# Selecting from films with (010) faces that contain phosphorus by ionisation energy

Which of the 10 films with (010) faces that contain phosphorus reaches an ionisation energy of 5.029 eV, within 0.030 eV? To answer this, r2SCAN calculations in the unnamed code are run for one candidate at a time. The crystal structures had been relaxed with PBEsol before these calculations. For each candidate, the band gap is already known from earlier calculations:

```
candidate,crystal structure,film,band gap (eV)
Ga5InP6(010),Cm,11.7 Å,1.297
GaInAsP(010),Cm,10.2 Å,1.169
Ga2In2BiP3(010),Cm,10.2 Å,0.906
SbPO4(010),P2_1/m,18.2 Å,4.088
AlIn2SbP2(010),Imm2,10.6 Å,0.619
AlBP2(010),Cm,6.6 Å,1.072
Ga3InSb2AsP(010),Cm,8.4 Å,1.128
Al3SbAsP(010),Cm,8.2 Å,1.331
AlGa4InAs2P4(010),Cm,5.9 Å,0.377
AlGa4As4P(010),Cm,7.9 Å,1.321
```

The choice draws on earlier results for films with (010) faces that contain phosphorus: those with a larger band gap mostly show a higher ionisation energy.

The search opens with GaInAsP(010), which gives 5.298 eV. Since the result is above the target, the next candidate has a smaller band gap. The choice is AlIn2SbP2(010) (0.619 eV), which gives 4.826 eV. The last two results, joined by a straight line, point to a band gap near 0.856 eV. Next is Ga2In2BiP3(010), whose band gap of 0.906 eV is closest, and it gives 4.860 eV. The value lies below the target, so the search turns to a larger band gap and takes Ga3InSb2AsP(010), at 1.128 eV. This gives 5.034 eV. That value lies close enough to 5.029 eV, and this crystal ends the search after four runs.